**Target ionisation energy for InAs (wurtzite): search over thickness of a film with (11-20) faces**

At which thickness of a film with (11-20) faces does the ionisation energy of InAs (wurtzite) come to 5.115 eV, within 0.020 eV? Calculations with PBEsol+D3(BJ) in GPAW 26.7.0 are used to answer this. Structural relaxation preceded these calculations and was carried out with r2SCAN. Runs can be performed at 4.3, 6.4, 8.6 and 10.7 Å, and at no other setting.

At 10.7 Å, the first run yields 5.029 eV. The first run used the extreme setting at one end of the available range, and its value was already too low. Only settings on one side of it could therefore raise the value, and the next run used 6.4 Å, which gave 5.264 eV.

The runs at 6.4 Å and 10.7 Å enclose the target, so the next run is placed at 8.6 Å, yielding 5.122 eV. The result agrees with the target of 5.115 eV within the tolerance, so no further runs were made.